Among 13 crystals that contain phosphorus, the aim is one with a volume per atom of 13.047 Å³, within 0.600 Å³. Candidates are calculated one after another with PET-MAD-S 1.6 in UPET. The mean atomic mass of each candidate is already known and is listed below.

| candidate | structure | mean atomic mass (u) |
|---|---|---|
| Y3InP4 | Pm-3m | 63.2 |
| SrCdPF | P4/nmm | 62.5 |
| Ga4B2Sb5P | P1 | 78.4 |
| K4ZnP2 | R-3m | 40.5 |
| GaIn3As3P | Amm2 | 83.7 |
| Sc5PN4 | I4/m | 31.2 |
| Cu3AsP | P-6m2 | 59.3 |
| AlIn2As2P | I-4m2 | 72.9 |
| Al2B3As2P3 | Imm2 | 32.9 |
| In4Sb2AsP | P-42m | 101.1 |
| Ga2In3P5 | I-4m2 | 63.9 |
| AlInP2 | P-4m2 | 50.9 |
| Si3P4 | P31c | 29.7 |

In earlier results for crystals that contain phosphorus, the volume per atom was mostly larger where the mean atomic mass was higher. I took this as the guide for the search.

Ga2In3P5 comes first. The calculation gives 23.426 Å³.

Too high. I moved to a lower mean atomic mass with Sc5PN4 (31.2 u), which gives 12.749 Å³.

This is the crystal in question. The search is finished after two runs.